At which strain along [11-20] under uniaxial stress does the density of TiTaAlC (R3m) reach 7.860 g/cm³, within 0.010 g/cm³? Runs with PET-MAD-S 1.6 in UPET answer this. The available settings are -3, -1.5, 0, +1.5 and +3 %. No other setting can be run.

A first run at 0 % yields 7.921 g/cm³.
It is known that stretching a crystal usually lowers its density. Because the current value is too high, the next run used +3 % and obtained 7.806 g/cm³.
A linear estimate puts the target at roughly +1.6 %, so the next run is at +1.5 %, the closest setting. It gives 7.863 g/cm³.
Since the result is within the tolerance, the search ends.

All runs are collected in the following table in the order they were carried out.

```
strain (%)  density (g/cm³)
0                     7.921
3                     7.806
1.5                   7.863
```